Which of these 10 crystals that contain sulfur has a band gap of 2.9 eV, within 0.1 eV? To answer that, the candidates were calculated one at a time with mBJ in VASP. For the crystal structures, a relaxation with another method, PBEsol, was done first. The table below gives the mean atomic mass of each candidate, which was known in advance.

```
candidate          mean atomic mass (u)
ZnS (zinc blende)                  48.7
Mg4TeSeS2 (P3m1)                   46.0
SO3 (R-3c)                         20.0
Sn3PbS4 (Pm-3m)                    86.4
MnHgS2 (Cm)                        79.9
CdPbSeS (R3m)                     107.7
BeSO4 (I-4)                        17.5
MgZn3Hg2S6 (Cm)                    67.8
HfSO (P2_13)                       75.5
ZrHfTi2S8 (Pm)                     51.8
```

The choice is guided by earlier results for crystals that contain sulfur: in those, a higher mean atomic mass mostly came with a smaller band gap.

1. For the first run I took ZrHfTi2S8, and the result is 1.1 eV.
2. That is too low, so the next candidate should have a lower mean atomic mass: Mg4TeSeS2, with a mean atomic mass of 46.0 u. It gives 2.7 eV.
3. Since the value falls short, the next candidate is SO3, whose mean atomic mass of 20.0 u is lower. The result is 2.9 eV.

This is close enough to the target of 2.9 eV, so the search ends here, after three runs.